There are 8 crystals that contain iodine to choose from, and the target is a formation energy of -0.364 eV/atom, within 0.020 eV/atom. Each candidate gets its own rVV10 calculation in VASP.

Earlier calculations already give the mean nearest-neighbour distance of each candidate, as the table shows.

| candidate | structure | mean nearest-neighbour distance (Å) |
|---|---|---|
| TiCrI6 | R3 | 2.79 |
| ZnAl2P2I2 | R3m | 2.57 |
| ScPbAsI2 | P-6m2 | 3.02 |
| GeSn3I8 | R-3m | 3.15 |
| In2IN | P-6m2 | 2.63 |
| LuPbAsI2 | P-6m2 | 3.07 |
| Ag2ICl | Amm2 | 2.92 |
| Al2IN | P-6m2 | 2.43 |

Among crystals that contain iodine, a larger mean nearest-neighbour distance has mostly gone together with a lower formation energy in earlier results, and that pattern guides the search.

1. To begin, LuPbAsI2 is calculated. Its formation energy is -0.606 eV/atom.
2. Below the target, then. Next in line is Ag2ICl, chosen for its smaller mean nearest-neighbour distance of 2.92 Å, and it gives -0.453 eV/atom.
3. A linear estimate aims at a mean nearest-neighbour distance of about 2.83 Å, and TiCrI6, at 2.79 Å, is the nearest candidate remaining. It gives -0.945 eV/atom.
4. With TiCrI6, the value drifts away from the target despite the rule of thumb. So mean nearest-neighbour distance is only part of the picture, and the search carries on. Since the value is below the target, Al2IN follows, its mean nearest-neighbour distance of 2.43 Å being smaller. It returns -0.374 eV/atom.

This crystal fits, and the search ends here.